Finding the strain along [001] under uniaxial stress that gives Ta3NbC4 (Pmm2) the wanted density

Question: at which strain along [001] under uniaxial stress does Ta3NbC4 (Pmm2) reach a density of 12.76 g/cm³, to within 0.01 g/cm³? The answer comes from LDA calculations run in SIESTA. The available runs cover 0, +0.5, +1 and +1.5 %, and nothing in between or beyond.

At +1 %, the first result is 12.69 g/cm³.
So far the result is too low. We know that stretching a crystal usually lowers its density, so the search moves to +0.5 %. That run gives 12.73 g/cm³.
A straight line through the last two runs reaches the target at about +0.13 %. The nearest available setting is 0 %, which gives 12.76 g/cm³.
This lands within the tolerance around the target of 12.76 g/cm³, so no further runs are needed.